The aim is the biaxial strain in the (001) plane that brings the band gap of MgSn3O4 (Amm2) to 0.81 eV within 0.01 eV. The calculations use LDA in GPAW 26.7.0. All structures used here were relaxed beforehand with PBE+D3(BJ). Calculations are available only at -0.8, 0, +0.8 and +1.6 %.

At 0 %, the first calculation yields 0.86 eV.

This is above the target, and a single run does not show which way to move, so a second run is made at -0.8 %. It gives 0.81 eV. The result meets the target of 0.81 eV within the tolerance, ending the search after two runs.